Locating a crystal with a specified band gap among films that contain tin

Among 10 films that contain tin, a crystal with a band gap of 2.372 eV, within 0.060 eV, was sought. Candidates were calculated one after another with r2SCAN in the unnamed plane-wave code. The mean nearest-neighbour distance of each candidate was already known from earlier calculations and is listed below.

```
candidate          crystal structure                     film  mean nearest-neighbour distance (Å)
CdSnO3(11-20)                    R3c                    5.5 Å                                 2.05
GeSn4Te4Se(11-20)                R3m                    4.3 Å                                 2.84
Sn2Te5(010)                     C2/m                   10.7 Å                                 2.86
SnSiO4(010)                     Cmmm                    6.5 Å                                 1.84
AlCu4Ag2Sn(100)                    –   9 Å, Al at the surface                                 2.60
Ge2Sn3C(11-20)                  P3m1                    4.1 Å                                 2.35
AuSn2Sb2(010)                      –  12 Å, Sb at the surface                                 2.91
In4AuPdSn4(010)                    –  12 Å, In at the surface                                 2.81
NiAg2Sn(100)                  Pmn2_1                    4.6 Å                                 2.65
AuSn(10-10)                NiAs type                   18.8 Å                                 2.82
```

In selecting candidates, I relied on the trend found earlier for films that contain tin: those with a larger mean nearest-neighbour distance mostly showed a smaller band gap. The first candidate was AuSn2Sb2(010), whose band gap came out as 0.000 eV. The result was too low. A candidate with a smaller mean nearest-neighbour distance was therefore chosen, SnSiO4(010) at 1.84 Å, and it gave 2.368 eV. The calculation for SnSiO4(010) gave 2.368 eV, which met the target of 2.372 eV after two runs.